The aim is the pressure that brings the minimum direct gap of SnS2 (CdI2 type) to 1.285 eV, within 0.008 eV. Calculations with LDA in FLEUR MaX-R8.1 answer this. All crystal structures were relaxed beforehand with PBE+D3(BJ). The accessible settings are limited to 0, 1.5, 3, 4.5 and 6 GPa.

A first run at 4.5 GPa gives 1.266 eV.

This falls short of the target, and a single point does not show which way to move. A run at 3 GPa gives 1.285 eV. The result matches the target of 1.285 eV within tolerance, and no further runs are needed.